This search goes through 9 crystals of space group Pmn2_1 that contain iodine to find one with a lattice parameter c of 10.0257 Å, within 0.0300 Å. The lattice parameter c is calculated with PBE+D3(BJ) in VASP, one candidate at a time.

The following table shows the mean atomic mass of each candidate, known in advance.

| candidate | mean atomic mass (u) |
|---|---|
| BiSbSe2I2 | 124 |
| Bi2IClO2 | 102 |
| As2SeSI2 | 86 |
| BiSbS2I2 | 108 |
| Sb2S2IBr | 86 |
| Bi2S2ICl | 107 |
| Bi2Se2ICl | 123 |
| Sb2TeSI2 | 109 |
| Sb2SeSI2 | 101 |

Since earlier results for crystals of space group Pmn2_1 that contain iodine show that a higher mean atomic mass mostly comes with a larger lattice parameter c, the mean atomic mass gives us a hint about where to look. As a first try, Sb2TeSI2 gives 10.4529 Å. Because the result is too high, we choose Sb2SeSI2, whose mean atomic mass of 101 u is lower. Its result is 10.2512 Å. That is too high, so next is a crystal with a lower mean atomic mass: As2SeSI2, at 86 u. It gives 10.0145 Å. That value is close enough to the target of 10.0257 Å, and this crystal is the one the search was after. It took three runs.